Using the unnamed code with r2SCAN, the formation energy was computed candidate by candidate to find which of 9 crystals that contain indium comes to -1.317 eV/atom within 0.030 eV/atom.

Earlier calculations provide the volume per atom of each candidate, as given in the table below.

| candidate | volume per atom (Å³) |
|---|---|
| In3As2P (Imm2) | 27.54 |
| Y4InCu3 (Im-3m) | 22.58 |
| InCuSe2 (I-42d) | 24.57 |
| ScAlInN3 (P3m1) | 10.76 |
| MgTi4InC2 (P-6m2) | 15.25 |
| Sc2AlInN4 (Pmmm) | 10.98 |
| Zn2In2Se3S (P4/mmm) | 21.20 |
| In2AgAu2 (P-3m1) | 21.21 |
| YGa9In2N12 (P1) | 12.54 |

In earlier results for crystals that contain indium, a larger volume per atom usually came with a higher formation energy. Candidates were selected with this in mind.

First in line is InCuSe2, yielding -0.558 eV/atom. The value lies above the target. The search therefore moves to Sc2AlInN4, whose volume per atom of 10.98 Å³ is smaller, and obtains -1.318 eV/atom. Because this result lies within the tolerance, this crystal is the one sought, identified after two runs.